The question is which of 10 crystals that contain scandium has a band gap within 0.06 eV of 0.26 eV. Calculations with PBEsol in VASP 6.6.1 are made for one candidate after another. The table below lists the volume per atom for each candidate. The values come from earlier calculations.

```
candidate   structure  volume per atom (Å³)
Sc2AlIn2N5       C2/m                 11.23
ScAl3In4N8         Pm                 13.36
Sc4S3N          Pm-3m                 15.67
YScO3            P3m1                 12.11
ScTiInC         P-6m2                 16.15
ScGaP           P-62m                 16.64
ScNbSn2O6      P4/mmm                 13.12
MgScTaAs         Pmmn                 20.17
ScZrPt4         F-43m                 17.06
ScIn5N6          P3m1                 15.26
```

The choice of candidates rests on earlier results for crystals that contain scandium. In these, the band gap is mostly smaller where the volume per atom is larger.

The first calculation is for Sc4S3N. It yields a band gap of 0.00 eV. Being below the target, this calls for a candidate with a smaller volume per atom. ScIn5N6, at 15.26 Å³, gives 0.29 eV. The result meets the target of 0.26 eV within the tolerance. This crystal is the one sought, and the search ends after two runs.